The question here is at which biaxial strain in the (001) plane the band gap of Ba3HfTi2O9 (Pmm2) reaches 2.113 eV, within 0.006 eV. It is answered with WC calculations in SIESTA 5.4.2. Structural relaxation was done separately, with r2SCAN, prior to the calculations reported here. Calculations for this entry are available only at -0.8, 0, +0.8 and +1.6 %.

At +1.6 %, the starting point, the calculation yields 2.046 eV. The opening run sat at the end of the available range and fell short of the target. Only one direction is left to try, so 0 % follows, with a result of 2.101 eV.

The last step went the right way but not far enough, so the next run is at -0.8 %, further on, and gives 2.129 eV. Although -0.8 % and 0 % are adjacent settings whose results enclose the target of 2.113 eV, neither falls within the tolerance, so the search finds no match. Of the two, 0 % comes closest at 2.101 eV. A linear interpolation between them suggests the target would be reached near -0.34 %.

The table that follows lists each of these runs in turn, in the order they were made.

| strain (%) | band gap (eV) |
|---|---|
| 1.6 | 2.046 |
| 0 | 2.101 |
| -0.8 | 2.129 |